Finding the biaxial strain in the (0001) plane that gives Ga5InSbAs5 (P3m1) its wanted mean nearest-neighbour distance

At which biaxial strain in the (0001) plane does the mean nearest-neighbour distance of Ga5InSbAs5 (P3m1) reach 2.475 Å, within 0.001 Å? Calculations with PBEsol in VASP answer this. Only the settings -1, 0, +1 and +2 % are available for a run, and the search stays within them.

We start at +2 % and obtain 2.479 Å.

So far the value is too high. We know that stretching a crystal usually moves its atoms apart. This points to +1 % as the next setting, and it yields 2.475 Å.

With this value inside the tolerance, no further run is needed.